## Search over number of layers for a target minimum direct gap of ZrS2 (CdI2 type)

The number of layers giving a minimum direct gap of 1.643 eV ± 0.004 eV for ZrS2 (CdI2 type) is sought. Runs are made with PBE+D3(BJ) in VASP. Calculations can be carried out at 1, 2, 3 and 4 layers and at no other settings.

Starting at 4 layers, a value of 1.595 eV is found.

2 layers was chosen next, because the first run, made at one end of the range, had given a value that was too low and left settings on only one side. It gave 1.645 eV.

This meets the target of 1.643 eV within the tolerance. No further runs were made.